Finding a crystal with a given bulk modulus among crystals of the Cu3Au type

The task is to find, among 15 crystals of the Cu3Au type, one with a bulk modulus of 85.8 GPa to within 9.0 GPa. I run optB88-vdW in VASP for one candidate after another.

For each candidate, the mean nearest-neighbour distance from earlier calculations is:

```
candidate,mean nearest-neighbour distance (Å)
TiCu3,2.6710
Al3Co,2.6794
YGa3,3.0243
AgAu3,2.9325
YPb3,3.4499
HfIr3,2.8077
TiNi3,2.5457
CuAu3,2.8623
FeIr3,2.7105
YIn3,3.2823
MgAg3,2.9254
AlCo3,2.5193
YSn3,3.3398
Fe3As,2.6064
TaIr3,2.7805
```

The choice follows what earlier results show for crystals of the Cu3Au type, namely that the bulk modulus tends to fall as the mean nearest-neighbour distance rises. First I calculate TiNi3 and get 194.3 GPa. Above the target. A crystal with a larger mean nearest-neighbour distance comes next, MgAg3 with 2.9254 Å, giving 84.2 GPa. MgAg3 meets the target with 84.2 GPa, after two runs.